This workflow looks for the strain along [100] under uniaxial stress that brings the volume per atom of Mg2SiGeN4 (Pc) to 11.15 Å³, with a tolerance of 0.01 Å³. The calculations use PET-MAD-S 1.6+D3(BJ) in UPET. Runs are available only at the following settings: -1.6, -0.8, 0, +0.8 and +1.6 %.

The starting point is 0 %, and the result there is 11.05 Å³.

The next setting follows from the fact that stretching a crystal usually gives it more volume. Since the value so far is too low, the run is made at +0.8 %, and the result is 11.10 Å³.

From the last two runs, a linear estimate puts the target at about +1.60 %. The run is made at +1.6 %, the nearest available setting, and gives 11.16 Å³.

The search is complete after three runs, because this value is within the tolerance.